This workflow looks for the strain along [0001] under uniaxial stress that brings the mean nearest-neighbour distance of NiPt (WC type) to 2.676 Å, allowing a deviation of 0.002 Å, and answers the question with PET-OMat-S calculations in UPET. Calculations are limited to a fixed set of settings, namely 0, +1.2, +2.4 and +3.6 %.

The initial run is made at 0 % and returns 2.641 Å. The value obtained so far is too low. Because stretching a crystal usually moves its atoms apart, the search moves to +1.2 %, which gives 2.659 Å. A straight line through the last two runs reaches the target at about +2.3 %. The nearest available setting is +2.4 %, which gives 2.676 Å. This meets the target within the allowed tolerance, and the search ends with three runs in total.